Here is a search problem. Which of these 8 crystals that contain indium has a band gap of 1.834 eV to within 0.090 eV? We answer it with VASP at the HSEsol level, one candidate after another. All crystal structures were first relaxed with PBEsol, and the calculations were then done on those structures. To guide the choice, we use the mean atomic mass, which is known for all candidates:

\begin{tabular}{lrr}
\hline
candidate & structure & mean atomic mass (u) \\
\hline
GaIn2Sb2N & P3m1 & 92.81 \\
Ga2InN3 & P-3m1 & 49.38 \\
LaInN2 & P4/mmm & 70.44 \\
In3As2P & C222\_1 & 87.55 \\
AlInCu2O4 & C2/m & 41.61 \\
ScInO3 & P6\_3/mmc & 41.55 \\
InBN2 & P-4m2 & 38.41 \\
GaIn2AsP2 & Imm2 & 72.71 \\
\hline
\end{tabular}

To choose the next candidate, we use a trend from earlier results for crystals that contain indium: where the mean atomic mass is higher, the band gap is mostly smaller. Starting with LaInN2, we get 0.000 eV. This is too low, so a crystal with a lower mean atomic mass is chosen next: ScInO3, with a mean atomic mass of 41.55 u. It gives 3.836 eV. That's above the target. Next is Ga2InN3, whose mean atomic mass is higher at 49.38 u, and it gives 1.602 eV. Being below the target, the result points to a lower mean atomic mass. For AlInCu2O4 (mean atomic mass 41.61 u), the calculation gave 2.363 eV. At this point the exercise has a clear outcome. Following the rule, the wanted crystal should have a mean atomic mass from 41.61 u to 49.38 u, but no untried candidate lies in that interval. Of the crystals we did compute, Ga2InN3 came nearest, with 1.602 eV. In all, the search took four runs.